At which isotropic strain does the volume per atom of TiO2 (anatase) reach 10.70 Å³, within 0.05 Å³? PBEsol calculations in the unnamed code answer this. Calculations are available only at -3, -2.4, -1.8, -1.2, -0.6 and 0 %.

The search starts at 0 %, which gives 11.31 Å³. The value so far is too high. Since a stretched lattice has more volume per atom, the next run uses -0.6 %, which gives 11.11 Å³. By a linear estimate the target lies at about -1.83 %. The run at -1.8 %, the nearest setting, gives 10.71 Å³. This is within the tolerance, so the search ends.